This section determines the pressure at which the Fermi velocity of Ti (P6/mmm) reaches 2.586 ×10⁵ m/s, within 0.020 ×10⁵ m/s, using PBEsol calculations in CP2K. Runs can be carried out at 0, 3, 6 and 12 GPa, and at no other setting.

Starting at 0 GPa, the calculation returns 2.386 ×10⁵ m/s. The value from the first run, made at the end of the available range, is too low. The search accordingly moves to the settings that remain on one side, beginning with 6 GPa, which gives 2.539 ×10⁵ m/s. The direction was correct but the change too small. A run further on, at 12 GPa, yields 2.663 ×10⁵ m/s. Between the neighbouring settings 6 GPa and 12 GPa the result passes the target of 2.586 ×10⁵ m/s, yet neither value is within the tolerance. The best available approximation is 6 GPa, which gives 2.539 ×10⁵ m/s. Linear interpolation places the target at roughly 8.3 GPa.